What strain along [1-100] under uniaxial stress puts the mean nearest-neighbour distance of SiGe2Sn (P3m1) at 2.4858 Å? Within 0.0002 Å is good enough. We try settings one by one with MACE-MPA-0 in MACE 0.3.16. The choices are -3, -1.5, 0, +1.5 and +3 %. Those are the only settings we can run.

Start with +1.5 %. It comes out at 2.4863 Å. Our value is too high. Because stretching a crystal usually moves its atoms apart, the next step is -1.5 %. It gives 2.4800 Å. So the target lies between the results at -1.5 % and +1.5 %. We pick 0 %, which sits between them. It gives 2.4854 Å. 0 % and +1.5 % are neighbours. The target of 2.4858 Å lies between their results. Neither result is within the tolerance, though. The closest is 0 %, with 2.4854 Å. A straight line between the two reaches 2.4858 Å at about +0.7 %.